From a set of 10 crystals of three elements, a crystal with a band gap of 1.467 eV (tolerance 0.090 eV) is sought. The calculations are carried out with LDA in CP2K 2026.2, for one candidate at a time. The crystal structures had been relaxed with r2SCAN before these calculations were performed.

For all candidates, the mean atomic mass is available in advance, as shown below.

```
candidate	structure	mean atomic mass (u)
CdHg4Te5	I-4m2	155.3
Ga3AlN4	Cm	36.5
Ti3AlC2	P6_3/mmc	32.4
GeSiC2	P-4m2	31.2
Cr3NiSb4	P-3m1	87.7
MnFeO3	R3c	31.8
NaIO4	I4_1/a	35.6
Zr3TiN4	Imma	47.2
GaAlP2	Cm	39.7
Mg2As2O7	C2/m	28.2
```

Among crystals of three elements, earlier results indicate that a higher mean atomic mass mostly goes with a smaller band gap. The choice of candidates follows this trend.

The search begins with Mg2As2O7, for which the calculated band gap is 3.278 eV. That is too high, so the next candidate has a higher mean atomic mass: Cr3NiSb4, at 87.7 u. It gives 0.000 eV. A straight line through the last two results puts the target at a mean atomic mass of about 61.1 u. Among the remaining candidates, Zr3TiN4 comes nearest, with 47.2 u, and it gives 0.000 eV. With the value too low, GeSiC2 is chosen next for its lower mean atomic mass of 31.2 u. The calculation returns 1.528 eV. This crystal therefore meets the target of 1.467 eV within the tolerance and is the one sought.